**Finding the thickness of a film with (11-20) faces that gives AlN (wurtzite) the wanted electron affinity**

At which thickness of a film with (11-20) faces does AlN (wurtzite) have an electron affinity of 2.88 eV? We accept a deviation of 0.02 eV. The calculations use PBEsol in GPAW. Only the settings 4.7, 6.2, 7.8 and 9.3 Å can be used for the runs.

The search starts at 4.7 Å, with a result of 3.35 eV. Our first run took an end setting. The value came out too high. So we can only move in one direction. We try 6.2 Å and get 3.08 eV. The last step went the right way, but not far enough. We go further, to 9.3 Å. This gives 2.88 eV. This lies within the tolerance. The search took three runs.